Task: find the biaxial strain in the (001) plane that brings the birefringence of CsAs4F13 (I-4) to 0.0161 (tolerance 0.0005). Method: PBEsol, program: the unnamed code. Runs can be carried out at -3, -2, -1 and 0 % and at no other setting.

Starting at 0 % gives 0.0194. The first run used a setting at one end of the range, and its value was too high. Only settings on one side remain, so the next run uses -2 %. It gives 0.0129.

From the last two runs, a straight line puts the target near -1.0 %. Taking the closest setting, -1 %, gives 0.0161. The tolerance is met, so no further run is needed.